The goal is an elastic constant C11 of 197.5 GPa, within 10.0 GPa. The candidates are 10 crystals with the wurtzite structure. We compute them one by one using PET-MAD-S 1.6 in UPET. We start from what earlier calculations give us. That is the mean nearest-neighbour distance of every candidate, listed below.

| candidate | mean nearest-neighbour distance (Å) |
|---|---|
| BP | 1.9628 |
| InSb | 2.8312 |
| ZnS | 2.3342 |
| VN | 1.8791 |
| AlN | 1.8881 |
| MgO | 1.9716 |
| WP | 2.3828 |
| CdS | 2.5410 |
| InN | 2.1592 |
| BeS | 2.1083 |

Earlier results for crystals with the wurtzite structure show a trend. Those with a larger mean nearest-neighbour distance mostly have a lower elastic constant C11. We use this to guide the choice.

First up is ZnS, which gives 122.1 GPa. Too low. We move to BeS, whose mean nearest-neighbour distance is smaller at 2.1083 Å. That gives 190.1 GPa. This is close enough to 197.5 GPa. So this crystal is the one we wanted.